Screening crystals that contain tin for a target minimum direct gap

Objective: one of 11 crystals that contain tin with a minimum direct gap of 1.531 eV, to within 0.030 eV. Method: optB88-vdW in CP2K 2026.2, one candidate per run. All structures had been relaxed with PBE+D3(BJ) prior to these calculations. Known values of mean atomic mass for all candidates are as follows.

| candidate | structure | mean atomic mass (u) |
|---|---|---|
| PtSn2Se2S4 | C2/m | 80 |
| Sn4Se3S5 | Cm | 73 |
| SnCl4 | P2/c | 52 |
| PtSnSe2S2 | P3m1 | 89 |
| HfSnS4 | P3m1 | 71 |
| ZrHfSnS6 | P3m1 | 65 |
| HfSn2Se2S4 | Cm | 78 |
| Sn3SeS5 | P3m1 | 66 |
| Sn2Se3S | P3m1 | 84 |
| Sn5Se3S7 | Cm | 70 |
| ZrSnS4 | P3m1 | 56 |

Among crystals that contain tin, previous calculations indicate that those with a higher mean atomic mass mostly have a smaller minimum direct gap, which is used to select the next candidate. The search starts with PtSn2Se2S4: 0.829 eV. The result is too low. Next is a crystal with a lower mean atomic mass: ZrHfSnS6, with 65 u. It gives 1.516 eV. As this result lies within tolerance of the target value, this crystal is the one sought.